# A target band gap among crystals of space group I-4

Which of 12 crystals of space group I-4 has a band gap of 4.057 eV, within 0.200 eV? We calculate the band gap with GLLB-SC in GPAW 26.7.0, one candidate after another. Before these calculations, the crystal structures are relaxed with r2SCAN.

We start from the known mean atomic mass of the candidates, listed below.

| candidate | mean atomic mass (u) |
|---|---|
| CaGa2Se4 | 71 |
| CuAuRe2O8 | 63 |
| In2CdTe4 | 122 |
| In2CdSe4 | 94 |
| Cd2SiGeAs4 | 78 |
| Zr2HfTiO8 | 45 |
| InPS4 | 46 |
| Si5GeN8 | 23 |
| BeTeO4 | 33 |
| InCuGeSe4 | 81 |
| In2CdS4 | 67 |
| MgCdSi2As4 | 62 |

The choice follows a trend from earlier results for crystals of space group I-4: where the mean atomic mass is higher, the band gap is mostly smaller. The first candidate is MgCdSi2As4, and its band gap comes out as 2.085 eV. We continue with Si5GeN8, whose mean atomic mass is lower at 23 u, because the last result is too low. This yields 5.866 eV. A linear estimate from the last two results places the target near a mean atomic mass of 42 u. The nearest remaining candidate is Zr2HfTiO8 (45 u), which yields 5.715 eV. To bring the result down, we take a crystal with a higher mean atomic mass, namely InPS4 at 46 u. Its result is 4.128 eV. This crystal is the one the search looks for, so it ends here.